**CaBHO3 (P2_1/c): strain normal to the plane controlled by biaxial strain in the (001) plane**

Question: at which biaxial strain in the (001) plane does the strain normal to the plane of CaBHO3 (P2_1/c) reach 1.1 %, within 0.2 %? Calculations with PBE in VASP answer it. Only the settings -2, -1, +1 and +2 % are available for runs.

The first run, at -2 %, gives 2.4 %. +1 % is chosen next, because the value is too high and a crystal that is stretched in a plane usually gets thinner across it. It gives -1.2 %. A linear estimate from the last two runs gives about -0.9 %. The next run uses the nearest setting, -1 %, and gives 1.2 %. The target 1.1 % is met within the tolerance, and the search ends.